We want the biaxial strain in the (001) plane at which TiTaVC3 (I4mm) has an in-plane stress of -6.940 GPa. A deviation of up to 1.000 GPa is acceptable. The calculations use PBEsol in VASP. The allowed settings are -1.6, -0.8, +0.8 and +1.6 %, and no others.

We begin at +1.6 %. The result is 10.892 GPa. The value so far is too high. We know that more stretching needs more tensile stress. This tells us which side to search. The next setting is -0.8 %, and it gives -6.326 GPa. That is close enough to -6.940 GPa. No further run is needed.